This section describes how I searched 11 crystals of two elements for a density of 8.626 g/cm³ (within 0.300 g/cm³), computing the density for each candidate in turn with WC in SIESTA. The mean atomic mass of each candidate is already known and is listed in the following table.

```
candidate	structure	mean atomic mass (u)
LaPt2	cubic Laves	176.4
TaFe3	Fm-3m	87.1
PbF2	fluorite	81.7
ZrO2	I4/m	41.1
FeNi	WC type	57.3
MgZn	P4/mmm	44.8
HfC	rock salt	95.3
PdPb2	I4/mcm	173.6
Al2In	CdI2 type	56.3
Na2Li	P-3m1	17.6
AuBi3	P4/mmm	206.0
```

For crystals of two elements, earlier calculations show that the density mostly rises with the mean atomic mass: a higher mean atomic mass usually comes with a higher density. This guided my choice. For the first candidate, PdPb2, the calculation gives 12.258 g/cm³. Since the result exceeds the target, the next candidate has a lower mean atomic mass. I took HfC (95.3 u) and obtained 12.886 g/cm³. Contrary to expectation, HfC ends up further from the target, a reminder that the mean atomic mass is not all that counts. I continued from this point. To bring the result down, I turned to ZrO2, which has a lower mean atomic mass of 41.1 u. Its result is 4.788 g/cm³. Drawing a straight line through the two most recent results gives a mean atomic mass of roughly 66.8 u. I therefore calculated FeNi (57.3 u), the nearest candidate left, and obtained 8.771 g/cm³. This meets the target: FeNi has 8.771 g/cm³, and I stopped after four runs.